### A target elastic constant C13 among crystals of space group P-4m2 that contain phosphorus

This search covers 13 crystals of space group P-4m2 that contain phosphorus. The goal is an elastic constant C13 of 47.22 GPa, within 0.70 GPa. Each candidate is calculated in turn with PET-OMAD-S in UPET. For reference, the table gives the volume per atom of all candidates. The numbers are from earlier calculations.

| candidate | volume per atom (Å³) |
|---|---|
| AlInP2 | 22.76 |
| Ga2AsP | 21.37 |
| GaIn3P4 | 24.02 |
| In2AsP | 26.78 |
| Al4AsP3 | 21.04 |
| In2PN | 20.03 |
| In4AsP3 | 26.09 |
| Na2LiInP2 | 20.32 |
| Ga4AsP3 | 20.72 |
| Ga3InTl2P6 | 23.15 |
| Ga3InP4 | 21.36 |
| InBP2 | 17.54 |
| Ga4SbP2N | 19.26 |

The choice of candidate relies on earlier results for crystals of space group P-4m2 that contain phosphorus. In those results, the elastic constant C13 is mostly lower where the volume per atom is larger. First, Ga4SbP2N is calculated. It gives 64.09 GPa. The last result is too high. A larger volume per atom should help, so AlInP2 (22.76 Å³) is calculated. It gives 57.75 GPa. The result is above the target. The next candidate should have a larger volume per atom. That is GaIn3P4, at 24.02 Å³, which gives 54.43 GPa. From a straight line through the last two results, the volume per atom should be about 26.76 Å³. In2AsP, with 26.78 Å³, is the nearest one left. It gives 47.06 GPa. This crystal meets the target. No further candidates were checked.